The aim is a lattice parameter a of 2.905 Å (tolerance 0.001 Å) for InBN2 (P-4m2), to be reached by varying the pressure. Calculations use PBEsol in ABINIT 10.8.3. Runs can be carried out only at 0, 1.5, 3 and 4.5 GPa, with no intermediate settings.

At 0 GPa, the initial calculation yields 2.920 Å.

The value obtained so far is too high. It is known that pressure usually shortens the lattice parameters, so the search moves to 3 GPa and obtains 2.905 Å. This value falls inside the tolerance, which concludes the search.